We next determine the biaxial strain in the (001) plane that gives ZrHf3O8 (Amm2) a minimum direct gap of 6.0 eV, within 0.1 eV, through a series of evGW0@r2SCAN calculations in VASP 6.6.1. We used structures that had previously been relaxed with r2SCAN. Runs are available at 0, +1, +2 and +3 % and at no other settings.

Our first calculation was done at 0 %. It yields 6.5 eV. Because the first run was already at a limit of the range and came out too high, the remaining choices all fall on one side. +2 % was next in line and produced 6.0 eV. That result lies within the tolerance, and no further runs were needed. The search took two runs in total.